## Screening crystals that contain barium by volume per atom

Question: which of 14 crystals that contain barium has a volume per atom of 33.516 Å³, within 0.700 Å³? We calculate the volume per atom with PBE in Quantum ESPRESSO 7.5, one candidate at a time. The mean atomic mass of every candidate is already known:

```
candidate       structure  mean atomic mass (u)
BaCa2PbO           P4/mmm                    88
Ba2HgB2O6            R-3m                    54
BaSrZrHfO6           Pmmm                    59
Ba6GeTeN2           P-6m2                   105
BaVS3            P6_3/mmc                    57
Ba3SrSc2Nb2O12       P4mm                    48
BaTiSO2                Pm                    50
BaSr2Hf3O9           Cmmm                    66
BaCaTi2O6            Amm2                    37
Ba2TiMoO6           Fm-3m                    51
Ba2YNbO6           P4/mmm                    55
BaPbO3             I4/mcm                    79
Ba3Al3SiGe2H3          R3                    56
Ba2TaBiSe6          Fm-3m                   114
```

Earlier results on crystals that contain barium link the two properties. Where the mean atomic mass is higher, the volume per atom is mostly larger as well, and this guides which candidate to try. First candidate: BaPbO3. Its volume per atom comes out at 16.468 Å³. Too low, so we go to a higher mean atomic mass: Ba6GeTeN2 (105 u), which gives 33.381 Å³. That matches the target of 33.516 Å³, so this crystal is the one, found after two runs.